## The share of Si replaced by Ge that gives Si3N4 (P6_3/m) a chosen lattice parameter a

At what share of Si replaced by Ge does the lattice parameter a of Si3N4 (P6_3/m) come to 7.9183 Å, within a tolerance of 0.0200 Å? Calculations with PET-OMat-S in UPET 0.3.1 are used to find out. For this question the available runs cover 0, 33.3, 50, 83.3 and 100 % only.

Starting at 100 %, the calculation gives 8.1264 Å.
Too high at the extreme setting, so the next run moves inward. At 50 % the result is 7.9055 Å.
The value is close enough to the target of 7.9183 Å, which ends the search after two runs.
An interpolation between the runs places the exact value of 7.9183 Å at roughly 52.9 %.